Biaxial strain in the (0001) plane as a control parameter for the minimum direct gap of Si5P6O25 (R-3)

The target is a minimum direct gap of 7.305 eV for Si5P6O25 (R-3), with an accepted deviation of 0.030 eV. The required biaxial strain in the (0001) plane is found from a series of HSE06@PBE calculations in GPAW. Prior to these calculations, all structures were relaxed with PBE. Runs are restricted to the settings 0, +1.2, +2.4 and +3.6 %.

At +2.4 %, a value of 7.382 eV is obtained in the first run. The result is too high, and one run does not show which way the setting should be changed. A second run is therefore made at 0 %, giving 7.591 eV.

From a linear estimate based on the last two results, the target is expected near +3.3 %. The closest setting that can be used is +3.6 %, where 7.232 eV is obtained. A setting within the tolerance is not found. The results for the adjacent settings +2.4 % and +3.6 % lie on either side of the target of 7.305 eV, each outside the tolerance. Of the two, +3.6 % is closer, at 7.232 eV. The target is estimated to be reached at about +3.0 % by a straight line between them.

All runs described above are listed in the table below in the order in which they were carried out.

| strain (%) | minimum direct gap (eV) |
|---|---|
| 2.4 | 7.382 |
| 0 | 7.591 |
| 3.6 | 7.232 |